The pressure required for a chosen lattice parameter a in Si7Ge (Amm2)

Question: at which pressure does the lattice parameter a of Si7Ge (Amm2) reach 3.845 Å, within 0.004 Å? We answer it with calculations using PBEsol in VASP. The available settings are 0, 1.5, 3, 4.5 and 6 GPa. There are no runs at any other setting.

We start at 0 GPa. That gives 3.863 Å.

We know that pressure usually shortens the lattice parameters. With the current value too high, that points to 1.5 GPa, and the run there gives 3.843 Å. That is within the tolerance, so the search stops here.